The aim is to find, among 15 crystals of space group I-4, a crystal whose formation energy is −0.9343 eV/atom to within 0.1000 eV/atom. Candidates were calculated one after another using LDA in GPAW.

Earlier calculations provide the mean nearest-neighbour distance for every candidate, as given in the following table.

| candidate | mean nearest-neighbour distance (Å) |
|---|---|
| MgZnCd2Te4 | 2.6582 |
| NaSrLiGeS4 | 2.3980 |
| MgZnCdHgTe4 | 2.6590 |
| AlPO4 | 1.5679 |
| YTaSiGeO8 | 1.7839 |
| BPO4 | 1.4683 |
| WMoPb2O8 | 1.8926 |
| ZnAlInS4 | 2.2897 |
| MgCdSi2P4 | 2.3074 |
| Si5GeN8 | 1.7429 |
| Mg2SiSnAs4 | 2.4363 |
| AgAuHgSiSe4 | 2.4089 |
| Al2CdSe4 | 2.4185 |
| ZnAlBS4 | 2.0160 |
| AlGaAg2Te4 | 2.6332 |

Among crystals of space group I-4, a larger mean nearest-neighbour distance has in earlier results mostly gone together with a higher formation energy, and the search makes use of this. The search begins with AgAuHgSiSe4, which gives −0.1611 eV/atom. The value lies above the target. ZnAlBS4, whose mean nearest-neighbour distance is smaller at 2.0160 Å, is therefore calculated next and gives −0.8708 eV/atom. This crystal meets the target within the tolerance and is the one sought.